**Searching films that contain yttrium for a target density of states near the Fermi level**

Among 10 films that contain yttrium, you look for a density of states near the Fermi level of 0.44 states/eV per atom, with a tolerance of 0.06 states/eV per atom. The calculations run one by one in Quantum ESPRESSO with PBEsol. Previous calculations supply the mean nearest-neighbour distance of all candidates, listed below.

| candidate | crystal structure | film | mean nearest-neighbour distance (Å) |
|---|---|---|---|
| YAl3Ni(010) | Pnma | 4.0 Å | 2.4919 |
| YSc2(11-20) | R-3m | 8.4 Å | 3.1408 |
| YS(001) | – | 11 Å, Y at the surface | 2.6880 |
| YTaBe2Si2(11-20) | P-3m1 | 5.6 Å | 2.3897 |
| Ca3Y2Si5(100) | – | 11 Å, Y at the surface | 2.7110 |
| YVRu2(110) | P4/mmm | 4.4 Å | 2.4735 |
| LaY(11-20) | WC type | 5.4 Å | 3.4136 |
| Y2C(11-20) | R-3m | 7.1 Å | 2.2784 |
| YNiC2(010) | Amm2 | 9.0 Å | 1.7885 |
| YPt(010) | Pnma | 9.0 Å | 2.8181 |

Past results for films that contain yttrium guide the search. In these crystals a larger mean nearest-neighbour distance mostly means a higher density of states near the Fermi level. First you compute LaY(11-20) and get 2.02 states/eV per atom. Since the value exceeds the target, Y2C(11-20) comes next, with a smaller mean nearest-neighbour distance of 2.2784 Å. It gives 0.92 states/eV per atom. That is too high, so the next candidate has a smaller mean nearest-neighbour distance: YNiC2(010), with 1.7885 Å. It gives 0.41 states/eV per atom. The value is close enough to 0.44 states/eV per atom, so this crystal is the answer.